Dependence of the minimum direct gap of ScAl2InO6 (R3) on the strain along [0001] under uniaxial stress

At which strain along [0001] under uniaxial stress does the minimum direct gap of ScAl2InO6 (R3) come to 2.933 eV, within 0.020 eV? I answered this with calculations using WC in SIESTA. All calculations used structures that had previously been relaxed with PBE. Only -4.5, -3, -1.5 and 0 % can be used as settings.

I started at -1.5 %, which gives 3.205 eV. The first result exceeds the target. To find out which way to go, I made a second run at -3 % and obtained 3.067 eV.

A straight line through the last two runs reaches the target at about -4.5 %. The nearest available setting is -4.5 %, which gives 2.920 eV. That is close enough to the target of 2.933 eV, and no further runs were needed.